Target: maximum gap near the Fermi level of 2.3 eV ± 0.1 eV among 13 silicon-doped crystals that contain nitrogen. Candidates are calculated one by one with PBEsol in the unnamed plane-wave code.

Earlier calculations give the distance to the site's neighbours of each candidate:

```json
[
  {"candidate": "Li4HN", "crystal structure": "I4_1/a", "defect": "Si-doped, cell of 60 atoms", "mean distance to neighbours (Å)": 2.4307},
  {"candidate": "Al3InN4", "crystal structure": "P3m1", "defect": "Si-doped, cell of 32 atoms", "mean distance to neighbours (Å)": 1.8023},
  {"candidate": "ScAlN2", "crystal structure": "Cm", "defect": "Si-doped, cell of 36 atoms", "mean distance to neighbours (Å)": 2.0021},
  {"candidate": "Sc2GaInN4", "crystal structure": "R-3m", "defect": "Si-doped, cell of 32 atoms", "mean distance to neighbours (Å)": 2.0320},
  {"candidate": "GaAl3N4", "crystal structure": "Pm", "defect": "Si-doped, cell of 32 atoms", "mean distance to neighbours (Å)": 1.7874},
  {"candidate": "Ge3N4", "crystal structure": "P31c", "defect": "Si-doped, cell of 28 atoms", "mean distance to neighbours (Å)": 1.7546},
  {"candidate": "AlGa2N3", "crystal structure": "Imm2", "defect": "Si-doped, cell of 30 atoms", "mean distance to neighbours (Å)": 1.7847},
  {"candidate": "Sc3Ga2InN6", "crystal structure": "Cm", "defect": "Si-doped, cell of 48 atoms", "mean distance to neighbours (Å)": 2.0057},
  {"candidate": "MgGa2GeN4", "crystal structure": "I-4", "defect": "Si-doped, cell of 40 atoms", "mean distance to neighbours (Å)": 1.7777},
  {"candidate": "MgScGaSnN4", "crystal structure": "Pm", "defect": "Si-doped, cell of 32 atoms", "mean distance to neighbours (Å)": 2.5055},
  {"candidate": "Al2GaInN4", "crystal structure": "P-42m", "defect": "Si-doped, cell of 32 atoms", "mean distance to neighbours (Å)": 2.3218},
  {"candidate": "Al2Ga4P5N", "crystal structure": "C2", "defect": "Si-doped, cell of 36 atoms", "mean distance to neighbours (Å)": 1.8290},
  {"candidate": "Al2GaB2N5", "crystal structure": "R3m", "defect": "Si-doped, cell of 40 atoms", "mean distance to neighbours (Å)": 1.7455}
]
```

For silicon-doped crystals that contain nitrogen, earlier results link distance to the site's neighbours and maximum gap near the Fermi level: where the distance to the site's neighbours is larger, the maximum gap near the Fermi level is mostly smaller. This sets the order of the search.

Run 1, Si-doped Sc3Ga2InN6: 1.3 eV. Too low. Si-doped Ge3N4, whose distance to the site's neighbours is 1.7546 Å, is smaller in distance to the site's neighbours and gives 2.3 eV. This crystal matches the target within the tolerance, which ends the search after two runs.